Screening of gallium-doped crystals that contain oxygen for a target maximum gap near the Fermi level

From 13 gallium-doped crystals that contain oxygen, a crystal with a maximum gap near the Fermi level of 4.582 eV, within 0.100 eV, was sought. Each candidate was calculated individually with PBE in the unnamed code. Values of the change in volume per atom from earlier calculations are given for all candidates in the table that follows.

```
candidate   crystal structure                      defect  change in volume (%)
Mg3ZnO4                  P2/m  Ga-doped, cell of 32 atoms                  1.62
SnO2                     Pbcn  Ga-doped, cell of 24 atoms                 -1.47
Mg2HfSiO6                  R3  Ga-doped, cell of 40 atoms                 -1.06
In2SiGeO7                  Cm  Ga-doped, cell of 44 atoms                 -1.95
YScSi2O7                   C2  Ga-doped, cell of 33 atoms                  2.29
Mg2SiGeO6                  R3  Ga-doped, cell of 40 atoms                  2.14
SnSiO4                   Cmmm  Ga-doped, cell of 24 atoms                 -1.97
PbSbClO2                 Cmcm  Ga-doped, cell of 30 atoms                 -1.21
SiO2                       P1  Ga-doped, cell of 24 atoms                  2.35
MgGeO3                    R-3  Ga-doped, cell of 40 atoms                  1.47
MgZnSiGeO6                 R3  Ga-doped, cell of 40 atoms                  1.79
Mg4ZnO5                  R-3m  Ga-doped, cell of 40 atoms                  1.28
MgZn4O5                   R3m  Ga-doped, cell of 30 atoms                  0.77
```

The choice was guided by earlier results for gallium-doped crystals that contain oxygen, in which a larger change in volume per atom mostly went with a larger maximum gap near the Fermi level.

The search began with Ga-doped SiO2, which gave 5.131 eV.

The next candidate, Ga-doped Mg3ZnO4, was chosen for its smaller change in volume per atom of 1.62 %, because the previous value was too high. It gave 2.206 eV.

The straight line through the previous two results reached the target at a change in volume per atom of about 2.21 %. Among those left, Ga-doped Mg2SiGeO6 was nearest, at 2.14 %, and its result was 4.100 eV.

From the last two results, a straight line indicated a change in volume per atom of about 2.27 %. Of the crystals not yet calculated, Ga-doped YScSi2O7 (2.29 %) was closest and gave 4.622 eV.

This crystal was therefore the one sought, and the search ended.